Calculations with PBE in the unnamed code are used to find the isotropic strain that brings the band gap of TlBiS2 (R-3m) to 0.39 eV within 0.02 eV. Only the following settings can be evaluated: -3, -2.4, -1.8, -1.2, -0.6 and 0 %.

A first calculation at -0.6 % yields 0.44 eV.

Since the result exceeds the target and the direction is not yet known, a further run is made at -1.2 %, giving 0.39 eV.

This is within the tolerance of the target, and the search ends.